**Which strain along [100] under uniaxial stress brings the minimum direct gap of Mg3ZnO4 (Cmmm) to a set value?**

At which strain along [100] under uniaxial stress does the minimum direct gap of Mg3ZnO4 (Cmmm) reach 3.07 eV, within 0.01 eV? You answer this with PBE calculations in CP2K. You can run the calculation only at 0, +0.5, +1 and +1.5 %.

Run one uses +0.5 % and returns 3.04 eV. The result falls short of the target. A second run at 0 % shows the direction and gives 3.07 eV. That meets the target within the tolerance. The search ends here, after two runs.